**Matching a required formation energy within a set of crystals that contain niobium**

From 10 crystals that contain niobium, a crystal is to be identified whose formation energy is -0.675 eV/atom, within 0.040 eV/atom. The formation energy is obtained one candidate at a time from optB88-vdW calculations in VASP.

The volume per atom of each candidate is known from earlier calculations and is listed below.

```
candidate  structure  volume per atom (Å³)
NbMoN2      P6_3/mmc                 10.59
ZrNb3N4        P-6m2                 11.06
NbBiCl          P3m1                 23.81
NbVC2          P-6m2                 12.05
Ti7NbC4          R3m                 13.43
HfNb2N3       I4/mmm                 11.36
NbV2C           Cmcm                 11.99
NbSbCl          P3m1                 22.76
NbAlRu2      Heusler                 14.78
NbGe2         I4/mmm                 16.63
```

The choice is guided by earlier results for crystals that contain niobium: where the volume per atom is larger, the formation energy is mostly higher as well.

The search begins with NbGe2. Its formation energy is calculated to be -0.215 eV/atom. The result lies above the target. The next choice is therefore HfNb2N3, whose volume per atom of 11.36 Å³ is smaller. Its result is -1.411 eV/atom. The last two results, joined by a straight line, point to a volume per atom of about 14.60 Å³. The nearest candidate left is NbAlRu2 (14.78 Å³), which gives -0.655 eV/atom. This crystal therefore satisfies the condition, and the search ends after three runs.